There are 8 single layers to choose from. We want one with a maximum atomic spin moment of 4.297 μB, give or take 0.100 μB. Each candidate is calculated in turn with MS2 in GPAW. These calculations start from structures that were already relaxed with PBEsol.

The density of states near the Fermi level of every candidate is already known from earlier calculations. Here they are.

| candidate | DOS within 0.2 eV of the Fermi level (states/eV per atom) |
|---|---|
| VFeTe2S2 | 0.2 |
| VMn2SbTe5 | 0.3 |
| CuBr2 | 1.1 |
| VMn2SbS5 | 0.2 |
| VMn2SbSe5 | 0.1 |
| HfVSe4 | 0.3 |
| TiTaSe2S2 | 0.5 |
| NiO | 0.5 |

For single layers, earlier results point one way. When the density of states near the Fermi level is higher, the maximum atomic spin moment is mostly smaller. That helps decide which candidate to try.

1. First up is CuBr2, with a maximum atomic spin moment of 0.519 μB.
2. That falls short. Next is TiTaSe2S2, whose density of states near the Fermi level is lower at 0.5 states/eV per atom. The calculation yields 0.295 μB.
3. The rule of thumb fails for TiTaSe2S2. Its result lies further off. Clearly the density of states near the Fermi level is not the only factor, so the search goes on. To bring the value up, we need a lower density of states near the Fermi level. VMn2SbSe5 has 0.1 states/eV per atom and gives 4.264 μB.

VMn2SbSe5 meets the target of 4.297 μB, with 4.264 μB. The search took three runs.